# Matching a desired density of states near the Fermi level across films with (010) faces

Among 10 films with (010) faces, we searched for one with a density of states near the Fermi level of 1.241 states/eV per atom, within 0.040 states/eV per atom, calculating one candidate at a time with GPAW at the PBEsol level. The mean nearest-neighbour distance of each candidate is known from earlier calculations and is listed in the following table.

```
candidate        crystal structure    film  mean nearest-neighbour distance (Å)
TaW2Si4Ge2(010)                 Cm   9.2 Å                                 2.57
TaNbP2(010)                   Pmm2   8.3 Å                                 2.46
TiGe2(010)                    Immm   7.0 Å                                 2.70
TiAl2N3(010)                  Pmmn   8.2 Å                                 2.00
TaNb3O8(010)                  Cmmm   3.5 Å                                 1.96
TaNbB2(010)                   Amm2   8.2 Å                                 2.07
Fe2SiGe(010)                Pmn2_1   5.5 Å                                 2.37
NbMo(010)                     Cmmm   4.5 Å                                 2.64
CoPtSiGe(010)               Pmc2_1  18.1 Å                                 2.31
MoCS(010)                   Cmc2_1  10.1 Å                                 1.88
```

In earlier results for films with (010) faces, crystals with a larger mean nearest-neighbour distance mostly had a higher density of states near the Fermi level as well, which guides the selection here.

For the first candidate, CoPtSiGe(010), the calculation gives 0.321 states/eV per atom. As the result is too low, NbMo(010) was taken next because of its larger mean nearest-neighbour distance, 2.64 Å, and it gives 1.290 states/eV per atom. On a linear estimate from the two most recent results, the target corresponds to a mean nearest-neighbour distance near 2.62 Å. The closest remaining candidate is TaW2Si4Ge2(010), at 2.57 Å. Its result is 0.663 states/eV per atom. The search therefore concludes without finding a suitable crystal. According to the guiding rule and the values obtained so far, the mean nearest-neighbour distance of the wanted crystal should lie between 2.57 Å and 2.64 Å, but every untried candidate lies outside this window. The nearest value, 1.290 states/eV per atom, was found for NbMo(010).